This memo reports a search for the share of As replaced by P at which AlAsO4 (I-4) has a lattice parameter a of 5.0821 Å, to within 0.0030 Å. All runs use PBEsol in VASP. Runs are available only at 0, 25, 50, 75 and 100 %.

A first calculation at 100 % returns 5.0561 Å. Too low at the extreme setting means every candidate left lies on one side of it. The next run uses 50 % and returns 5.0805 Å. That is within tolerance of the target, so the search stops here.